Among 11 crystals of four elements, one with a shear modulus of 36 GPa is sought, within 1 GPa. The candidates are calculated one by one with PET-OMat-S+D3(BJ) in UPET. The following values of the mean nearest-neighbour distance were calculated earlier. There is one per candidate.

| candidate | mean nearest-neighbour distance (Å) |
|---|---|
| KLaBrN (R3m) | 2.77 |
| SrAlInS4 (Ama2) | 2.40 |
| SrBiClO2 (Cmcm) | 2.48 |
| BiSb3Te3Se3 (R3m) | 2.95 |
| InSb3Te4Se2 (Pm) | 2.92 |
| YAgTeSe (R3m) | 2.89 |
| AlGa2BAs4 (Pm) | 2.27 |
| GaSb3Te4Se2 (Pm) | 2.85 |
| LuCuIN (P3m1) | 2.16 |
| Ga3InSbAs3 (Cm) | 2.50 |
| MgZn4Se4S (R3m) | 2.43 |

For crystals of four elements, earlier data link mean nearest-neighbour distance and shear modulus in opposite directions. A larger mean nearest-neighbour distance mostly comes with a lower shear modulus. The search follows this link.

Candidate one is SrAlInS4. Its calculated shear modulus is 23 GPa. The value falls short of the target. The search moves to a smaller mean nearest-neighbour distance. LuCuIN has 2.16 Å and gives 36 GPa. This crystal is the one that was searched for.